For ZrN (rock salt), the share of Zr replaced by Nb that brings the mean nearest-neighbour distance to 2.2027 Å within 0.0040 Å was sought through calculations with r2SCAN in the unnamed code. Only the values 0, 25, 50, 75 and 100 % can be sampled in the calculations.

At 25 %, the first calculation yielded 2.2713 Å. As the value was too high and the direction of change was not yet known, a second run was made at 0 %. It gave 2.2930 Å.

The direction proved wrong, and a run on the opposite side at 75 % gave 2.2273 Å. The change was in the correct direction but insufficient. A run at 100 %, further along, gave 2.2054 Å. With this, the target was reached to within the tolerance after four runs in total.